We vary the pressure for NbSbCl8 (C2/m). The goal is a volume per atom of 26.05 Å³, within 0.10 Å³. The calculations use vdW-DF-cx in SIESTA. The calculations can be done only at 0, 0.5, 1 and 2 GPa.

The first run is at 0 GPa. It gives 26.95 Å³. The result so far is too high. We know that pressure lowers the volume per atom. So the next run uses 0.5 GPa. It gives 26.10 Å³. The tolerance is met. The search took two runs in total.